## Biaxial strain in the (0001) plane required for a given mean nearest-neighbour distance of Ta2NbN3 (P-6)

Target: a mean nearest-neighbour distance of 2.0637 Å for Ta2NbN3 (P-6), within 0.0020 Å. Variable: biaxial strain in the (0001) plane. Method: r2SCAN in VASP. For this search, runs are limited to -1.5, -0.75, 0, +0.75 and +1.5 %.

A first calculation at 0 % gives 2.0815 Å. The current value is too high. Since stretching a crystal usually moves its atoms apart, the next run moves to -1.5 %, which gives 2.0643 Å. With this result inside the tolerance of the target, the search is complete.